Searching among crystals that contain phosphorus for a given density

Calculations with PW91, carried out in GPAW for one candidate after another, are used to find which of 14 crystals that contain phosphorus has a density of 4.88 g/cm³ within 0.08 g/cm³. The following table gives the mean atomic mass, known already, for all candidates.

```json
[
  {"candidate": "Ga5InSb3P3", "structure": "Pm", "mean atomic mass (u)": 76.80},
  {"candidate": "Ga4Sb2AsP", "structure": "Pm", "mean atomic mass (u)": 78.54},
  {"candidate": "Al4Sb2AsP", "structure": "Pm", "mean atomic mass (u)": 57.17},
  {"candidate": "Ga2AsP", "structure": "R3m", "mean atomic mass (u)": 61.34},
  {"candidate": "GaInP2", "structure": "R3m", "mean atomic mass (u)": 61.62},
  {"candidate": "GaP", "structure": "R-3m", "mean atomic mass (u)": 50.35},
  {"candidate": "AlGaSbP", "structure": "R3m", "mean atomic mass (u)": 62.36},
  {"candidate": "Mg2PbP2", "structure": "P-4m2", "mean atomic mass (u)": 63.55},
  {"candidate": "GaP", "structure": "wurtzite", "mean atomic mass (u)": 50.35},
  {"candidate": "Ga3As2P", "structure": "I-4m2", "mean atomic mass (u)": 65.00},
  {"candidate": "BP", "structure": "zinc blende", "mean atomic mass (u)": 20.89},
  {"candidate": "Ga6Sb3AsP2", "structure": "Pm", "mean atomic mass (u)": 76.71},
  {"candidate": "Mg3P2", "structure": "Pn-3m", "mean atomic mass (u)": 26.97},
  {"candidate": "Ga3As2P", "structure": "Imm2", "mean atomic mass (u)": 65.00}
]
```

In the search that follows, one guide is the trend seen earlier for crystals that contain phosphorus: where the mean atomic mass is higher, the density is mostly higher as well. For GaInP2, the first candidate, the calculation gives 4.31 g/cm³. The result lies below the target. The next candidate therefore has a higher mean atomic mass, namely Ga6Sb3AsP2 at 76.71 u, and gives 4.93 g/cm³. That matches the target of 4.88 g/cm³ within the tolerance, so this is the crystal that was looked for.